# Finding the strain along [001] under uniaxial stress that gives ZrHfTi2Si4 (Pm) a set volume per atom

Task: find the strain along [001] under uniaxial stress at which the volume per atom of ZrHfTi2Si4 (Pm) reaches 15.737 Å³ within 0.020 Å³, using PET-OMAD-S calculations in UPET 0.3.1. The available settings are -1.5, 0, +1.5 and +3 %, and no others.

The run at +1.5 % comes out at 15.934 Å³. The current value is too high. As stretching a crystal usually gives it more volume, 0 % is the setting to try next. It gives 15.828 Å³.

A straight line through the last two runs reaches the target near -1.3 %. The nearest available setting, -1.5 %, gives 15.728 Å³. This is within the tolerance of the target, so the search ends.